Which of the crystals of space group Fm-3m that contain oxygen has the lattice parameter a we want

Here there are 13 crystals of space group Fm-3m that contain oxygen, and the goal is the one whose lattice parameter a comes to 8.2974 Å, within 0.0200 Å. Each candidate is calculated separately with PET-OMAD-S+D3(BJ), using UPET 0.3.1.

The table below gives the mean atomic mass, which we already have for each candidate.

| candidate | mean atomic mass (u) |
|---|---|
| Ba2ZrTiO6 | 50.97 |
| Ba2LaTaO6 | 69.05 |
| Ba2HfTiO6 | 59.70 |
| Ba2YTaO6 | 64.05 |
| Ba2ZnMoO6 | 53.20 |
| Sr2ZnMoO6 | 43.26 |
| Sr2ZnWO6 | 52.05 |
| Ba2CdWO6 | 66.69 |
| Ba2MgWO6 | 57.88 |
| Ba2ScTaO6 | 59.66 |
| Sr2ZrHfO6 | 54.09 |
| Ba2LuTaO6 | 72.66 |
| Ba2ZrHfO6 | 64.04 |

What guides the choice is a trend in earlier results for crystals of space group Fm-3m that contain oxygen: where the mean atomic mass is higher, the lattice parameter a is mostly larger too.

We start with Ba2ZnMoO6, and its lattice parameter a comes out as 8.0164 Å. The value is too low. The next choice is therefore Ba2YTaO6, which has a higher mean atomic mass of 64.05 u, and its result is 8.3662 Å. A straight line through the last two results puts the target at a mean atomic mass of about 61.92 u. Among the candidates left, Ba2ZrHfO6 comes nearest with 64.04 u, and it gives 8.2851 Å. That settles it: this crystal is the one we were looking for.